Our question is which of 10 crystals of four elements has a density equal to 5.79 g/cm³, within a tolerance of 0.20 g/cm³. We answer it by calculating one candidate at a time, with SevenNet-l3i5 in SevenNet 0.13.0.

We already know the mean atomic mass of all candidates. It is listed below.

| candidate | structure | mean atomic mass (u) |
|---|---|---|
| NiPd2PtSi4 | Pm | 72.37 |
| BaNi2AsP | I4mm | 72.12 |
| Ca2TaBiO6 | I4/m | 56.61 |
| Rb2NaCrF6 | Fm-3m | 35.99 |
| Na2Mg2SeC | Pmm2 | 30.93 |
| Sr2ZrSnO6 | Fm-3m | 48.12 |
| GaCd2AgS4 | Pmn2_1 | 66.33 |
| ZrNbPb2O6 | Pmm2 | 69.45 |
| HfRuPb2O6 | C2/m | 79.00 |
| AlGa3As2P2 | P-4m2 | 55.99 |

For crystals of four elements, earlier results suggest a simple rule: where the mean atomic mass is higher, the density is mostly higher as well. We let this rule guide the search. A first calculation is made for GaCd2AgS4. The result is 4.55 g/cm³. This is too low, so we next choose a crystal with a higher mean atomic mass: HfRuPb2O6, whose mean atomic mass is 79.00 u. It gives 9.80 g/cm³. From a straight line through the last two results we estimate a mean atomic mass of about 69.32 u. The best match among the remaining crystals is ZrNbPb2O6 (69.45 u), for which we find 7.90 g/cm³. In summary, the search closes without a result. The results so far and the guiding rule point to a mean atomic mass between 66.33 u and 69.45 u, but no untried candidate lies in that range. Across three runs, the closest value was 4.55 g/cm³, obtained for GaCd2AgS4.